The search ran over 13 films with (100) faces, looking for an electron affinity of 3.443 eV within 0.090 eV. Candidates were calculated one after another with HSE06@PBE in GPAW 26.7.0. The geometries came from an earlier relaxation with PBEsol. Here is the band gap for each candidate, as known from earlier calculations.

| candidate | crystal structure | film | band gap (eV) |
|---|---|---|---|
| Zn2CdTe3(100) | I-4m2 | 4.4 Å | 2.9 |
| AlInAg2Se4(100) | I-4 | 9.0 Å | 1.5 |
| Ga5SbAs4(100) | Imm2 | 8.2 Å | 1.5 |
| SiGe(100) | Imm2 | 3.9 Å, H-capped | 2.9 |
| Al2GaAs2P(100) | Imm2 | 9.9 Å | 1.4 |
| HfSiO4(100) | Pmn2_1 | 6.0 Å | 5.8 |
| AlB2N3(100) | I-4m2 | 8.1 Å | 2.8 |
| Ga2O3(100) | C2/m | 17.9 Å | 4.0 |
| BAsO4(100) | I-4 | 4.5 Å | 4.7 |
| AlGa2P3(100) | Imm2 | 5.8 Å | 1.1 |
| Al2InAs3(100) | I-4m2 | 4.1 Å | 2.3 |
| Al2Ga2P3Cl3(100) | – | 10 Å, P at the surface | 2.1 |
| RbLiS(100) | P4/nmm | 10.9 Å | 3.2 |

Earlier work on films with (100) faces had shown that a larger band gap mostly meant a smaller electron affinity, so we chose accordingly.

1. The search began with Zn2CdTe3(100), at 2.882 eV.
2. To bring the value up, the next pick had a smaller band gap. It was Al2Ga2P3Cl3(100), whose band gap was 2.1 eV, and the result was 3.894 eV.
3. We drew a straight line through the last two points, which hit the target at a band gap of about 2.5 eV. The closest remaining candidate was Al2InAs3(100) (2.3 eV), and it came out at 3.438 eV.

That matched 3.443 eV, which made this the crystal we had been after.